We want the pressure at which ZnSiN2 (P3m1) has a maximum zone-centre phonon frequency without LO shift of 999.9 cm⁻¹, to within 2.0 cm⁻¹. To find it we run PBE in GPAW at several settings. Runs are possible only at 0, 3, 6 and 9 GPa.

At 0 GPa the result is 986.0 cm⁻¹. The first run sat at one end of the available range and came out too low, so only settings on one side remain. The next run uses 3 GPa and gives 1000.9 cm⁻¹.

That is within the tolerance, so the search ends here. By interpolation between the runs, 999.9 cm⁻¹ exactly corresponds to about 2.80 GPa.